# Finding the biaxial strain in the (0001) plane that gives Al6GaN7 (R3m) a set minimum direct gap

Goal: a minimum direct gap of 3.111 eV ± 0.020 eV for Al6GaN7 (R3m), by varying the biaxial strain in the (0001) plane. Calculations: LDA, CP2K. Each structure was first relaxed with PBEsol. The available settings are -3, -1.5, 0, +1.5 and +3 %, and no others.

At 0 %: 3.362 eV. Too high, so a probe at +1.5 % follows and gives 3.248 eV. The last two runs, joined by a straight line, point to about +3.3 %. At +3 %, the closest available, the result is 3.103 eV. This lies within the tolerance. Done after three runs.